The minimum direct gap of Rb2K3Cl5 (C2/m) should come to 5.08 eV, within 0.01 eV. The question is which biaxial strain in the (010) plane achieves this. Runs with optB88-vdW in VASP are used to find out. The geometries were not relaxed in these runs. They had been relaxed with PBEsol before. Settings are fixed in advance. They are -1.2, 0, +1.2 and +2.4 %, and runs are possible at these only.

A first calculation at 0 % gives 5.28 eV. Too high so far. To find the direction, the next run is at +1.2 %. The result is 5.18 eV. The last two runs suggest, on a straight line, a setting of about +2.4 %. The nearest available one is +2.4 %. At +2.4 %, the value is 5.08 eV. The result meets the target of 5.08 eV within the tolerance. The search stops after three runs.

This table repeats each run described above. The rows keep the original order.

```
strain (%),minimum direct gap (eV)
0,5.28
1.2,5.18
2.4,5.08
```